The question addressed here is which biaxial strain in the (0001) plane gives LaCuO2 (R-3m) a minimum optical phonon frequency of 100.5 cm⁻¹, with a tolerance of 2.0 cm⁻¹. The answer is obtained from PET-OMAD-S calculations in UPET. The set of admissible settings is restricted to -2.4, -1.2, 0, +1.2 and +2.4 %.

Starting at -1.2 %, the value obtained is 117.9 cm⁻¹. This is too high. Since a single run does not show in which direction to move, a second run is made at -2.4 %, giving 119.5 cm⁻¹.

The direction of the last step was wrong. A run at 0 %, on the opposite side, yields 101.1 cm⁻¹. This is sufficiently close to 100.5 cm⁻¹, and the search concludes at this point.

For reference, all runs described above are summarised below in chronological order.

```
strain (%)  min. optical phonon at Γ (cm⁻¹)
-1.2                                  117.9
-2.4                                  119.5
0                                     101.1
```